Which strain along [100] under uniaxial stress brings the uniaxial stress of GaInN2 (P-4m2) to 2.30 GPa, give or take 0.40 GPa? The answer comes from PET-OMat-S calculations in UPET 0.3.1. No values are stored for settings other than -2, -1, +1 and +2 %.

The search opens with a run at -2 %, which gives -4.13 GPa.

It is known that more stretching needs more tensile stress. With the current value too low, the next setting is +1 %, and it gives 2.08 GPa.

This is within the tolerance, so the search ends here.